Search over share of Cd replaced by Mg for a target density of CdSe (zinc blende)

The task is to find the share of Cd replaced by Mg at which the density of CdSe (zinc blende) reaches 3.6 g/cm³, within 0.1 g/cm³. This is determined by calculations with PET-OMat-S in UPET 0.3.1. Settings other than 0, 33.3, 50, 83.3 and 100 % cannot be run.

The first run, at 50 %, gives 4.3 g/cm³.

This is above the target. Since one run does not show which direction to take, a second run is made at 33.3 %. It gives 4.7 g/cm³.

A linear estimate from the last two points puts the target near 79 %. The run at 83.3 %, the closest available setting, gives 3.6 g/cm³.

This meets the target of 3.6 g/cm³ within the tolerance, and the search stops here.

The table below gives the complete sequence of runs.

| share replaced (%) | density (g/cm³) |
|---|---|
| 50 | 4.3 |
| 33.3 | 4.7 |
| 83.3 | 3.6 |